This section looks at the volume per atom of Hf4TaC2N3 (R-3m). We look for the biaxial strain in the (0001) plane where it equals 11.66 Å³, within 0.02 Å³. All runs use PBEsol in VASP. Only the following settings are possible for the runs: 0, +0.8, +1.6 and +2.4 %.

We begin with a run at +2.4 %. It gives 11.77 Å³.
The value so far is too high. We know that stretching a crystal usually gives it more volume. So the next run used +1.6 %. It gave 11.65 Å³.
This result is within the tolerance. The search took two runs in total.